This section determines the thickness of a film with (10-10) faces that brings the mean nearest-neighbour distance of InN (wurtzite) to 2.111 Å, to within 0.003 Å, using r2SCAN as implemented in the unnamed plane-wave code. Calculations are available only at the settings 6.2, 9.3, 12.4 and 15.5 Å.

The initial run is made at 9.3 Å and gives 2.096 Å. This is too low. A single run does not show which way the setting should move, so a second run is made at 6.2 Å. It gives 2.070 Å. Moving the setting this way made the result worse, so the next run is placed on the other side, at 12.4 Å, where it gives 2.112 Å. That result is within the tolerance, and the search is complete after three runs.

Each run mentioned above appears in the table below, listed in the order of its calculation.

```
thickness (Å),mean nearest-neighbour distance (Å)
9.3,2.096
6.2,2.070
12.4,2.112
```